## Selecting from crystals that contain indium a crystal with a wanted band gap

Exercise: which of 13 crystals that contain indium has a band gap of 1.066 eV, within 0.200 eV? The band gap is calculated with r2SCAN in VASP, one candidate at a time. Before these calculations, the crystal structures were relaxed with PBEsol. The candidates, with their known mean atomic mass:

\begin{tabular}{lrr}
\hline
candidate & structure & mean atomic mass (u) \\
\hline
ScIn3Si4O14 & C2 & 32.99 \\
Al2GaInO6 & P-6m2 & 33.45 \\
InFeO3 & cubic perovskite & 43.73 \\
Sc3InO6 & Cm & 34.57 \\
YGaInN3 & C2/m & 52.58 \\
Y2In & P6\_3/mmc & 97.54 \\
ScGaIn2O6 & P-6m2 & 44.03 \\
InCuSeS & P3m1 & 72.35 \\
InPb2SbO6 & P4/mmm & 74.70 \\
SrInCdSb2 & P3m1 & 111.67 \\
AlIn2N3 & Cmc2\_1 & 49.77 \\
LuIn3 & Cu3Au type & 129.86 \\
AlGaIn2Bi2As2 & Pmm2 & 111.77 \\
\hline
\end{tabular}

Guide: in earlier results for crystals that contain indium, the band gap is mostly smaller where the mean atomic mass is higher.

First, SrInCdSb2. Its band gap comes out as 0.000 eV. To bring the value up, we choose a lower mean atomic mass. Y2In has 97.54 u and gives 0.000 eV. The result is below the target, so we move to a lower mean atomic mass and take InCuSeS, at 72.35 u. Result: 0.000 eV. Too low, so the next pick has a lower mean atomic mass: AlIn2N3, 49.77 u, giving 1.391 eV. A linear estimate places the target at about 55.05 u in mean atomic mass. Of the remaining crystals, YGaInN3 (52.58 u) is nearest. Result: 1.071 eV. This is the crystal sought, found after five runs.